# The volume per atom of Ta2PdSe4S2 (C2/m) and the biaxial strain in the (010) plane that delivers it

The aim here is to find the biaxial strain in the (010) plane at which Ta2PdSe4S2 (C2/m) has a volume per atom of 20.872 Å³, give or take 0.050 Å³, using calculations with PBE+D3(BJ) in GPAW. Any answer has to come from a short list, since runs are available at -1, 0, +1 and +2 % and nowhere in between.

We begin at 0 %, which yields 20.538 Å³. At this point the value is too low. It is well established that stretching a crystal usually gives it more volume, so +2 % is the sensible next step. It gives 21.264 Å³. If the last two results are joined by a straight line, the target lies at about +0.9 %. The nearest setting available, +1 %, gives 20.899 Å³. That lies within the tolerance, and no further runs are needed.

The full sequence of calculations, as described above, is set out in the table below.

| strain (%) | volume per atom (Å³) |
|---|---|
| 0 | 20.538 |
| 2 | 21.264 |
| 1 | 20.899 |